Setting the pressure for a target lattice parameter a in Ca2GeSnF8 (P4mm)

At which pressure does the lattice parameter a of Ca2GeSnF8 (P4mm) reach 4.0451 Å, to within 0.0020 Å? Calculations with LDA in SIESTA answer the question. The available runs cover 0, 1, 2, 3 and 4 GPa and nothing in between.

A first run at 1 GPa returns 4.0813 Å. The value so far is too high. Since pressure usually shortens the lattice parameters, the next setting to try is 3 GPa, which gives 4.0569 Å. The last two results, joined by a straight line, suggest about 4.0 GPa. At 4 GPa, the nearest setting on offer, the value is 4.0462 Å. With the target reached within the tolerance, no further runs are needed. In total the search took three runs.